We search 11 films that contain arsenic for an ionisation energy of 6.5 eV, within 0.1 eV, calculating one candidate at a time with PBE0@PBE in GPAW. Before these calculations, all structures had been relaxed with PBEsol. The table below lists the band gap of each candidate from earlier calculations.

| candidate | crystal structure | film | band gap (eV) |
|---|---|---|---|
| Ga3SbAs2(100) | Imm2 | 8.3 Å | 2.14 |
| LiAsSe2(010) | Cc | 5.4 Å | 2.44 |
| GaIn2As2P(010) | Cm | 6.2 Å | 1.70 |
| Al4AsP3(010) | Cm | 7.8 Å | 2.67 |
| Ga2AsP(11-20) | P3m1 | 5.9 Å | 2.22 |
| K4ZnAs2(11-20) | R-3m | 11.4 Å | 1.77 |
| Al2In2As3P(010) | Cm | 4.1 Å | 3.10 |
| GaAlAs2(010) | Pmc2_1 | 6.9 Å | 2.73 |
| Al2InAsP2(11-20) | P3m1 | 4.0 Å | 3.41 |
| In2AsP(11-20) | R3m | 4.2 Å | 2.95 |
| AlBAs2(11-20) | R3m | 5.5 Å | 1.60 |

The choice is guided by earlier results for films that contain arsenic, in which a larger band gap mostly coincides with a higher ionisation energy.

A first calculation for Ga2AsP(11-20) gives 6.2 eV. Being below the target, this calls for a larger band gap. LiAsSe2(010), at 2.44 eV, gives 6.2 eV. This is too low, so a crystal with a larger band gap is next: Al4AsP3(010), with a band gap of 2.67 eV. It gives 6.5 eV. With a result inside the tolerance, this is the crystal sought, found after three runs.